## Formation energy across crystals that contain gallium: progress toward a match

Which of 14 crystals that contain gallium has a formation energy of −0.625 eV/atom, within 0.090 eV/atom? To answer this, we calculated the formation energy of the candidates one at a time, with MACE-MPA-0 in MACE 0.3.16. The table below lists the mean nearest-neighbour distance of the candidates, taken from calculations carried out earlier.

| candidate | structure | mean nearest-neighbour distance (Å) |
|---|---|---|
| ScAl2Ga5O12 | R3 | 1.93 |
| TaGaO4 | I4_1/amd | 1.86 |
| Al2GaB3N6 | P31m | 1.65 |
| Al2GaCo3 | P4/mmm | 2.48 |
| Al2Ga2InAs2P3 | Cm | 2.42 |
| Ba3Ga2O6 | I4/mmm | 2.19 |
| Ga2InP3 | Imm2 | 2.42 |
| Al4Ga3Tl | R-3m | 2.98 |
| Ga2InAs2P | I-4m2 | 2.48 |
| YGa5N6 | Cm | 1.97 |
| GaIn3SbAs3 | Pmm2 | 2.63 |
| ScGa3In4N8 | Pm | 2.03 |
| GaIn4Sb5 | R3m | 2.81 |
| AlGaIn2O6 | Pm | 1.97 |

Within crystals that contain gallium, earlier results show the mean nearest-neighbour distance and the formation energy rising together for the most part, with a larger mean nearest-neighbour distance mostly meaning a higher formation energy, and this informed the order of the search.

We began with ScGa3In4N8 and obtained a formation energy of −0.339 eV/atom. The result was too high. We therefore chose a candidate with a smaller mean nearest-neighbour distance, ScAl2Ga5O12 with 1.93 Å, and obtained −2.474 eV/atom. As that fell short of the target, YGa5N6 followed, a crystal with a larger mean nearest-neighbour distance (1.97 Å), and it gave −0.615 eV/atom. That matches the target of −0.625 eV/atom, and the search was complete.